We searched for the biaxial strain in the (001) plane that brought the minimum direct gap of SnSiO4 (Pc) to 2.92 eV, within 0.02 eV, using TPSS calculations performed with VASP. The grid of settings comprised -2, -1, 0, +1 and +2 % only.

A first calculation was made at +2 % and gave 2.58 eV.

Since the result from the extreme setting used first was too low, all remaining candidates lay on one side of it. The run with +1 % followed and yielded 2.69 eV.

The straight line through the previous two runs crossed the target at about -1.1 %. At -1 %, the setting nearest to this, the value was 2.86 eV.

A linear estimate from the last two runs placed the target near -1.7 %, so the next run was made at -2 %, the closest available setting. It gave 2.93 eV.

This was within the tolerance, and the search ended.